Which of the crystals of two elements has the wanted longitudinal speed of sound

Which of 10 crystals of two elements has a longitudinal speed of sound of 3.1 km/s, within 0.1 km/s? To find out, the longitudinal speed of sound is calculated with AM05 in VASP 6.6.1 for one candidate at a time.

The table below lists the mean nearest-neighbour distance of each candidate, as known from earlier calculations.

```
candidate	structure	mean nearest-neighbour distance (Å)
NaBr	NiAs type	3.0334
NbW3	Fm-3m	2.7482
TaC	rock salt	2.2179
ZrRu	CsCl type	2.7962
CuSe	zinc blende	2.3447
HgTe	zinc blende	2.8341
ThNi2	cubic Laves	2.6950
CdTe	zinc blende	2.8236
ScRu	CsCl type	2.7429
TiC	rock salt	2.1460
```

For crystals of two elements, earlier results indicate that the longitudinal speed of sound is mostly lower where the mean nearest-neighbour distance is larger. The choice of candidates follows this trend.

The search opens with ThNi2, which gives 4.1 km/s. Since the value is too high, we choose CdTe, which has a larger mean nearest-neighbour distance of 2.8236 Å. The calculation yields 3.2 km/s. This crystal therefore meets the target of 3.1 km/s within the tolerance, and the search ends after two runs.